## Determination of the pressure that yields a target density in ZnPbTe2 (R-3m)

For ZnPbTe2 (R-3m), the pressure is sought that yields a density of 7.99 g/cm³, with a tolerance of 0.01 g/cm³. Answers are obtained from PBEsol calculations carried out with GPAW. Calculations could be carried out only at 0, 0.5, 1 and 1.5 GPa.

At 1.5 GPa, the first result is 8.20 g/cm³. The value obtained so far is too high. Since pressure raises the density, the next run used 1 GPa, which gave 8.13 g/cm³. A linear estimate based on the last two runs places the target near 0.00 GPa. The closest available setting is 0 GPa, which yields 7.99 g/cm³. The result agrees with the target of 7.99 g/cm³ within the tolerance, which concludes the search.